Search for a band gap target among crystals that contain boron

This section searches 9 crystals that contain boron for a band gap of 2.2 eV within 0.1 eV, calculating one candidate after another with HSE06 in VASP. The geometries were taken from a prior relaxation with PBE.

The mean atomic mass of each candidate is already known and is listed below.

| candidate | structure | mean atomic mass (u) |
|---|---|---|
| Al4B4As3P5 | P3m1 | 33.18 |
| YAl3B2N6 | P3m1 | 22.96 |
| B6Sb3AsP2 | P31m | 47.25 |
| Sc3SnB | Pm-3m | 52.88 |
| B3Sb2N | P3m1 | 48.33 |
| Al4B3P7 | Cm | 25.51 |
| SrCu2B2O6 | I4/mcm | 30.21 |
| Al3InB2N6 | P3m1 | 25.12 |
| Al3BSb4 | P-43m | 72.35 |

Rule from earlier results, limited to crystals that contain boron: a higher mean atomic mass mostly goes with a smaller band gap. This rule guides the choice. Calculation begins with Al4B3P7, which gives 1.6 eV. The value is below the target, which calls for a lower mean atomic mass. YAl3B2N6, at 22.96 u, gives 3.4 eV. Too high. Next: Al3InB2N6, with a higher mean atomic mass (25.12 u). Result: 2.2 eV. With this result the crystal matches the target of 2.2 eV within the tolerance, and the search stops.